The aim of this search is to find the biaxial strain in the (100) plane at which the density of CoNi2Cu6Pt3 (Pmm2) reaches 12.788 g/cm³, within 0.030 g/cm³. Each setting is checked by a calculation with PET-OMat-S in UPET 0.3.1. No runs can be made between the listed settings, which are -2.4, -1.2, 0, +1.2 and +2.4 %.

Starting at 0 %, the workflow obtains 12.508 g/cm³.

The value obtained so far is too low. Because stretching a crystal usually lowers its density, the search moves to −1.2 %, which gives 12.669 g/cm³.

A straight line through the last two runs reaches the target at about −2.1 %. The nearest available setting is −2.4 %, which gives 12.800 g/cm³.

With this, the target of 12.788 g/cm³ is met within the tolerance, and no further runs are needed.